The lattice parameter a of In2Ag2Au (Aea2) is to be brought to 7.34 Å, within 0.01 Å, by adjusting the pressure. Each setting is calculated with PET-OMAD-S using UPET. Calculations are available only at the following settings: 0, 2, 4 and 8 GPa.

A first calculation at 0 GPa gives 7.48 Å. It is known that pressure usually shortens the lattice parameters. With the current value too high, the next run therefore uses 4 GPa and returns 7.40 Å. A straight line through the last two runs reaches the target at about 7.0 GPa. The nearest available setting is 8 GPa, which gives 7.34 Å. The result agrees with the target of 7.34 Å within the tolerance, so the search stops here.